A search among crystals that contain selenium for a given refractive index

The question here is which of 8 crystals that contain selenium has a refractive index of 2.23, within 0.03. The refractive index is calculated one candidate at a time with EV93 in VASP 6.6.1. The geometries were taken from an earlier relaxation with r2SCAN. Previous calculations have established the minimum direct gap of each candidate. These values are collected here.

| candidate | structure | minimum direct gap (eV) |
|---|---|---|
| Sr2Cu2SeSF2 | P4mm | 1.89 |
| Mg2CdSeS2 | Cmc2_1 | 3.13 |
| MgGa2Se4 | I-42m | 1.79 |
| AlAgSe2 | P3m1 | 1.51 |
| Al2GeSe | I-42d | 1.79 |
| Sr2Li2SeSF2 | P4mm | 3.89 |
| MgAl2Se4 | I-42m | 2.78 |
| GeSe2 | I-42d | 2.30 |

Since earlier results for crystals that contain selenium show that a larger minimum direct gap mostly goes with a lower refractive index, the minimum direct gap serves as a guide in this search.

For AlAgSe2, the first crystal calculated, the result is 2.93.

This is too high, so a crystal with a larger minimum direct gap is next: MgAl2Se4, whose minimum direct gap is 2.78 eV. It gives 2.24.

This is the crystal that was looked for, so the search ends here.